## Target minimum direct gap of SiO2 (rutile): scan over biaxial strain in the (001) plane

The question was at which biaxial strain in the (001) plane the minimum direct gap of SiO2 (rutile) would come to 5.063 eV, with a tolerance of 0.020 eV. Calculations with PBEsol in VASP 6.6.1 were used to answer it. Runs could be carried out only at 0, +0.8, +1.6 and +2.4 %.

The first run, at 0 %, gave 5.318 eV.

The opening run sat at one end of the range of settings, and its result was too high. That left settings on one side only, and the run at +1.6 % that followed gave 5.063 eV. This met the requirement, and no further runs were made.